A crystal is sought among 10 crystals that contain iron whose elastic constant C33 lies within 8 GPa of 216 GPa. The candidates are calculated in turn with PET-OMat-S, run in UPET 0.3.1.

For each candidate, the table lists the volume per atom obtained in earlier calculations.

```
candidate   structure  volume per atom (Å³)
FeNi3Pd3Pt      P-4m2                 13.34
Ti4CrFe2Ni        R3m                 13.20
MnFeCo3Pd3       P4mm                 13.10
MnFeNi5Pd      P4/mmm                 11.82
AlFe2Co3       P4/mmm                 11.58
Fe5CoSe6        P-3m1                 16.44
Fe2CoNi5       P4/mmm                 10.99
CaMnFeP2        I-4m2                 14.71
FeCoP           P-62m                 10.93
FeCoPt           P3m1                 13.09
```

For crystals that contain iron, earlier results suggest that a larger volume per atom usually comes with a lower elastic constant C33, so the choice follows that trend. First, Fe2CoNi5 is calculated, with an elastic constant C33 of 263 GPa. Since the value exceeds the target, we turn to a crystal with a larger volume per atom, MnFeNi5Pd (11.82 Å³). Its result is 196 GPa. Joining the last two results by a straight line gives a volume per atom of about 11.57 Å³ for the target. Among those left, AlFe2Co3 is closest, at 11.58 Å³, and it gives 238 GPa. In all, three runs were made, with 216 GPa as the aim. The results and the guiding rule narrow the volume per atom of the wanted crystal to the range from 11.58 Å³ to 11.82 Å³. No candidate still untried lies in this range, so the search closes without a match. The best result was MnFeNi5Pd's, at 196 GPa.